The question addressed here is at which strain along [100] under uniaxial stress the volume per atom of HfTi3 (Imm2) comes to 17.85 Å³, allowing a deviation of 0.01 Å³. Calculations with PBEsol, run in VASP, are used to answer it. Runs can be carried out at -2.4, -1.2, 0, +1.2 and +2.4 % and at no other settings.

Starting at 0 %, the value obtained is 17.93 Å³.

The result up to here was too high. Given that stretching a crystal usually gives it more volume, the appropriate next setting was −1.2 %, and it gave 17.85 Å³.

This meets the target of 17.85 Å³ within the tolerance, and the search stopped after two runs in total.